**Search for a target volume per atom among crystals of space group P4mm that contain oxygen**

Calculations with PET-MAD-S 1.6 in UPET 0.3.1 are used to find which of 10 crystals of space group P4mm that contain oxygen has a volume per atom of 13.25 Å³ to within 0.10 Å³, treating one candidate at a time.

Values of mean atomic mass, already available for each candidate, are as follows.

```
candidate  mean atomic mass (u)
HfPbO3                       87
Ta3SbO10                     59
SrTiO3                       37
TiPbSO2                      64
Sr2ZrTiO6                    41
WMoO6                        47
ZrSnPb2O6                    72
ZrTiSn2O6                    47
Sr2TiPbO6                    53
ZrTiPb2O6                    65
```

In earlier results for crystals of space group P4mm that contain oxygen, the volumes per atom and mean atomic masses mostly rise together: a higher mean atomic mass goes with a larger volume per atom. The search draws on this. The first candidate is TiPbSO2, with a calculated volume per atom of 16.67 Å³. Since the value exceeds the target, the next candidate should have a lower mean atomic mass. The calculation for SrTiO3, whose mean atomic mass is 37 u, gives 11.94 Å³. Since the value falls short of the target, the next candidate should have a higher mean atomic mass. The calculation for WMoO6, whose mean atomic mass is 47 u, gives 14.06 Å³. From the last two results, a straight line gives a mean atomic mass of about 43 u as the estimate for the target. The candidate closest to it among those remaining is Sr2ZrTiO6 (41 u), for which the calculation gives 13.22 Å³. This crystal is therefore the one sought, and the search ends here.